The question here is which of 12 crystals that contain silicon has a volume per atom of 12.8 Å³, within 0.5 Å³. The volume per atom is calculated with PBE in VASP 6.6.1, for one candidate at a time.

Each candidate's mean atomic mass is known beforehand, as the following table shows.

| candidate | structure | mean atomic mass (u) |
|---|---|---|
| Si5GeP4N4 | Pm | 28.1 |
| Nd3Ni4Si2Ge2 | Immm | 79.0 |
| ScNbRu2Si2 | Pmn2_1 | 66.0 |
| Si2GeSnO8 | Imm2 | 31.3 |
| Si4Ge3 | C2/m | 47.2 |
| AlCo4Si | P-6m2 | 48.5 |
| NbSi4C5 | R3m | 26.5 |
| Pr2Ga7Ni3Si2 | Cmcm | 71.6 |
| MgSi2SnO7 | C2 | 28.3 |
| ZnSiTe3 | R3c | 95.3 |
| SiPb2C | Pmm2 | 113.6 |
| CaSi4 | Fmmm | 30.5 |

For crystals that contain silicon, earlier results suggest a simple guide: a higher mean atomic mass usually comes with a larger volume per atom. The choice of candidates follows this rule.

For the first candidate, Pr2Ga7Ni3Si2, the volume per atom is found to be 16.8 Å³. To bring the result down, a crystal with a lower mean atomic mass is chosen, namely AlCo4Si at 48.5 u, and it yields 11.1 Å³. Since the result falls short of the target, we turn to a higher mean atomic mass and take ScNbRu2Si2, with 66.0 u, which gives 15.4 Å³. The search ends after three runs without a crystal that meets the requirement. Both the values obtained and the guiding rule indicate that a mean atomic mass between 48.5 u and 66.0 u would be needed, yet no untried candidate has a mean atomic mass in that range. Of the crystals examined, AlCo4Si came nearest, with 11.1 Å³.